Among 14 crystals of space group P4/mmm, the aim is to find one with a Debye temperature of 250.6 K, within 20.0 K, by calculating the Debye temperature with SevenNet-0 in SevenNet for one candidate after another.

Earlier calculations provide the mean nearest-neighbour distance for every candidate, as collected in the following table.

| candidate | mean nearest-neighbour distance (Å) |
|---|---|
| HfWO4 | 2.195 |
| Sr2NbSnO6 | 2.222 |
| ZrNbPb2O6 | 2.229 |
| HfGeN2 | 2.253 |
| SnPb3S4 | 2.962 |
| LaTiAl2O6 | 1.987 |
| NaBi | 3.421 |
| SrRu2PbO6 | 2.157 |
| SnPb3Se4 | 3.071 |
| TiNb3Ru4 | 2.705 |
| CdCo2Si | 2.449 |
| SnPb3Te4 | 3.244 |
| Ba2ZrTaO6 | 2.249 |
| ScInN2 | 2.304 |

Among crystals of space group P4/mmm, a larger mean nearest-neighbour distance has mostly gone with a lower Debye temperature in earlier results, and this guides the search. The search starts with Ba2ZrTaO6, which gives 439.1 K. Since the result is too high, the next candidate has a larger mean nearest-neighbour distance. This is TiNb3Ru4, at 2.705 Å, and it gives 213.9 K. Next, because the value is too low, comes CdCo2Si, whose mean nearest-neighbour distance of 2.449 Å is smaller. Its result is 374.4 K. The search ends here without a suitable crystal. Its guiding rule, applied to the results obtained so far, points to a mean nearest-neighbour distance between 2.449 Å and 2.705 Å, yet no remaining candidate lies in this interval. Closest was TiNb3Ru4, with 213.9 K.